Searching among crystals that contain titanium for a crystal with a chosen electronic permittivity

Among 9 crystals that contain titanium, one with an electronic permittivity of 5.991 within 0.050 is sought. The calculations use PBEsol in the unnamed plane-wave code, one candidate at a time.

Earlier calculations already provide band gap for all candidates, summarised in this table.

\begin{tabular}{lr}
\hline
candidate & band gap (eV) \\
\hline
SrTiO3 (cubic perovskite) & 1.9 \\
ThTi2O6 (C2/m) & 3.0 \\
BaTiO3 (Amm2) & 2.1 \\
SrTiO3 (I4/mcm) & 2.0 \\
ThZrTiO6 (Cm) & 3.3 \\
TiSiO4 (F-43m) & 4.1 \\
PbTiO3 (P4mm) & 1.7 \\
Ba2HfTiO6 (Fm-3m) & 2.5 \\
BaTiO3 (P4mm) & 1.8 \\
\hline
\end{tabular}

Guiding the choice is a rule from earlier results for crystals that contain titanium: as band gap rises, electronic permittivity mostly falls.

1. The search begins with SrTiO3 (cubic perovskite), which gives 6.308.
2. Too high. Next is BaTiO3 (Amm2), whose band gap of 2.1 eV is larger, with a result of 6.054.
3. Since the result is too high, Ba2HfTiO6 is chosen next for its larger band gap of 2.5 eV, and it gives 5.571.

After three runs, the search has not found the wanted crystal. The results so far, together with the rule that guided the search, place its band gap between 2.1 eV and 2.5 eV, yet none of the untried candidates falls in that range. The closest result came from BaTiO3 (Amm2), with 6.054.